Selecting a crystal from the crystals of space group I-4 by its Debye temperature

The aim was to identify, among 9 crystals of space group I-4, a crystal whose Debye temperature is 320 K to within 7 K, with each candidate calculated in turn by PET-OMat-S in UPET. The following table collects the volumes per atom of the candidates, which are known from earlier calculations.

```
candidate    volume per atom (Å³)
CdCuGe2P4                    21.0
LiZnPO4                      12.3
ZnAu2GeTe4                   31.0
ScTlAg2S4                    25.4
VBi2AsO8                     13.1
MgCdSn2P4                    25.9
Li2InBS4                     19.1
NaAl2AgTe4                   33.2
CdCuAgSnSe4                  27.0
```

Among crystals of space group I-4, a larger volume per atom has mostly gone with a lower Debye temperature in earlier results, and the choice of candidates is guided by this.

A first calculation for ZnAu2GeTe4 gives 169 K. Since the result falls short of the target, we moved to a smaller volume per atom and calculated Li2InBS4 (19.1 Å³), obtaining 325 K. As this value agrees with 320 K within the tolerance, this is the crystal sought, and the search ends here.